We want to find the biaxial strain in the (100) plane at which MoB (Cmcm) attains a volume per atom of 10.209 Å³, to within 0.010 Å³. This is done with a series of calculations using HSE06 in the unnamed plane-wave code. The calculations, however, can only be carried out at -0.5, 0, +0.5 and +1 %, and at no other settings.

A first calculation at -0.5 % returns 10.081 Å³.

The result up to this point is too low. It is known that stretching a crystal usually gives it more volume, so the setting has to be shifted accordingly, and with +0.5 % the calculation gives 10.215 Å³. This lies within the tolerance of the target, so the search ends here.